Calculations with LDA in GPAW serve to find the biaxial strain in its plane that brings the band gap of InSe (single layer) to 1.621 eV, to within 0.005 eV. Calculations are available only at 0, +1, +2 and +3 %, so the answer must be chosen from these settings.

The search begins at 0 % with a value of 1.657 eV. The value from the first run, made at a limiting setting, exceeds the target. The search therefore continues on the only side left, where +2 % gives 1.587 eV. A linear estimate from the last two results puts the target at about +1.0 %, so the run is made at +1 %, the closest setting available, and gives 1.619 eV. This agrees with the target of 1.621 eV within the tolerance, so the search ends after three runs.